Can one of 10 sheets that contain germanium reach an electron affinity of 4.482 eV? A match within 0.050 eV counts. We test candidates one after another with LDA, run in VASP 6.6.1. A separate method, rev-vdW-DF2, was used earlier to relax the crystal structures. Earlier calculations give the band gap of each candidate. The table lists them.

| candidate | form | band gap (eV) |
|---|---|---|
| GeBiSbTe4 | 2 layers | 0.5 |
| GeSe | 2 layers | 0.9 |
| GeS | 4 layers | 1.2 |
| Ge2SeS | single layer | 1.2 |
| TlGeF3 | 2 layers | 3.3 |
| Ge2PBr | 2 layers | 1.1 |
| GeSnSe2 | 4 layers | 0.6 |
| Ge2NCl | single layer | 0.9 |
| Ge4SeS3 | single layer | 1.1 |
| Sc2Ge2Se5 | 2 layers | 0.8 |

Earlier results give a useful hint, at least for sheets that contain germanium. The band gaps and electron affinities mostly move in opposite directions. So a candidate with a larger band gap likely has a smaller electron affinity. We start with Ge2SeS. The result is 3.649 eV. That falls short. Next is GeBiSbTe4, whose band gap is smaller at 0.5 eV. The calculation yields 4.457 eV. The result is within the tolerance of the target value. This crystal is the answer.